Among 13 crystals that contain niobium, which reaches a transverse speed of sound of 1.865 km/s to within 0.080 km/s? UPET calculations with PET-OMAD-S, one candidate at a time, will tell.

The mean nearest-neighbour distance of each candidate is known from earlier calculations:

| candidate | structure | mean nearest-neighbour distance (Å) |
|---|---|---|
| Nb2As3P | Cm | 2.5737 |
| NbMo3 | Cmmm | 2.7038 |
| TaNbBi2 | Cm | 2.8432 |
| TaNb5C2N4 | C2/m | 2.1721 |
| Ta2NbMoC2 | P3m1 | 2.1541 |
| TaNb3 | Fm-3m | 2.8374 |
| Nb2Cd3SbP3 | R3m | 2.4892 |
| NbVIr6 | Fm-3m | 2.7144 |
| Nb3Al2W3 | R32 | 2.5921 |
| Nb3Os | Pm-3n | 2.6343 |
| Nb3Ag | Fm-3m | 2.8204 |
| NbSiC2 | P3m1 | 1.9639 |
| Ti4NbN5 | C2/m | 2.0998 |

The mean nearest-neighbour distance serves as a guide here, since earlier results for crystals that contain niobium show that a larger mean nearest-neighbour distance mostly comes with a lower transverse speed of sound. First run: Nb2As3P, giving 3.209 km/s. Above the target. Next is TaNbBi2, whose mean nearest-neighbour distance is larger at 2.8432 Å, with a result of 1.826 km/s. This crystal is the one sought, and the search ends here.